Search among films with (100) faces that contain germanium for a specified net spin moment per atom

We sought, among 11 films with (100) faces that contain germanium, a crystal with a net spin moment per atom of 1.01 μB, within 0.03 μB. The net spin moment per atom was calculated for one candidate at a time with r2SCAN in VASP. The atomic positions and cell parameters used were those obtained from a previous PBEsol relaxation. The table below gives the density of states near the Fermi level of each candidate, taken from earlier calculations.

```
candidate,crystal structure,film,DOS within 0.2 eV of the Fermi level (states/eV per atom)
CoPdGe(100),P4/nmm,8.9 Å,0.485
MnAl2FeGe2(100),–,"8 Å, Fe at the surface",0.457
MnAlGe(100),–,"8 Å, Mn at the surface",0.366
MgMn2InGe2(100),–,"8 Å, In at the surface",0.498
MgMnGe(100),–,"8 Å, Mg at the surface",0.618
MnCrAl2Ge2(100),–,"8 Å, Cr at the surface",0.510
MgMn2GaGe2(100),–,"8 Å, Ga at the surface",0.555
LaFeGe3(100),I4mm,8.6 Å,0.419
HfMnAl2Ge2(100),–,"8 Å, Hf at the surface",0.339
CaMn2Ge2(100),I4/mmm,7.9 Å,0.601
MgMn2ZnGe2(100),–,"8 Å, Zn at the surface",0.570
```

Earlier results for films with (100) faces that contain germanium show that those with a higher density of states near the Fermi level mostly have a larger net spin moment per atom, and this trend was used to guide the choice of candidates. The calculation for CaMn2Ge2(100), the first candidate, gives 1.30 μB. This is too high, so a crystal with a lower density of states near the Fermi level was chosen next: MgMn2InGe2(100), with a density of states near the Fermi level of 0.498 states/eV per atom. It gives 1.01 μB. This crystal is therefore the one sought, and the search ends here.